**Comparing crystals of space group P2_1/c against a target minimum direct gap**

Which of 11 crystals of space group P2_1/c has a minimum direct gap of 2.799 eV, within 0.090 eV? The minimum direct gap is calculated for one candidate at a time, with PBE in VASP.

Each candidate is listed here with its mean atomic mass, which needs no new calculation.

| candidate | mean atomic mass (u) |
|---|---|
| PbPSe3 | 95.02 |
| La2MgTiO6 | 44.60 |
| SnPS3 | 49.17 |
| SrMgTe4 | 103.72 |
| GePSe3 | 68.10 |
| ScTaO4 | 48.32 |
| Mg3As2O8 | 26.98 |
| Y2ZrZnO6 | 43.04 |
| SiPSe3 | 59.19 |
| SnPSe3 | 77.32 |
| MgBeTe4 | 90.62 |

The choice here is guided by earlier results for crystals of space group P2_1/c: a higher mean atomic mass mostly comes with a smaller minimum direct gap. The first candidate is SiPSe3, and its minimum direct gap comes out as 1.380 eV. Since the value is too low, we turn to Mg3As2O8, with a lower mean atomic mass of 26.98 u. The result is 3.683 eV. A linear estimate based on the last two results points to a mean atomic mass of about 39.34 u, and Y2ZrZnO6, the nearest remaining candidate at 43.04 u, yields 2.811 eV. That matches the target of 2.799 eV, so this is the crystal that was sought.